Determination of the share of Bi replaced by Cu at which In2Au3SnBi3 (P3m1) attains a specified mean nearest-neighbour distance

The aim is a mean nearest-neighbour distance of 2.66 Å (tolerance 0.01 Å) for In2Au3SnBi3 (P3m1), to be reached by adjusting the share of Bi replaced by Cu. All runs are carried out with GPAW at the PBE level. Runs are limited to the following settings: 0, 33.3, 66.7 and 100 %.

A first calculation is made at 33.3 %, with the result 2.80 Å. As the result is too high and a single run does not indicate the direction, a second calculation is performed at 0 %, yielding 2.93 Å. The last two runs, joined by a straight line, put the target at roughly 69 %. The run is made at 66.7 %, the nearest available setting, and gives 2.75 Å. The result moved toward the target without reaching it. Continuing to 100 % gives 2.66 Å. Agreement with the target within the tolerance is reached, and the search is closed, four runs having been made.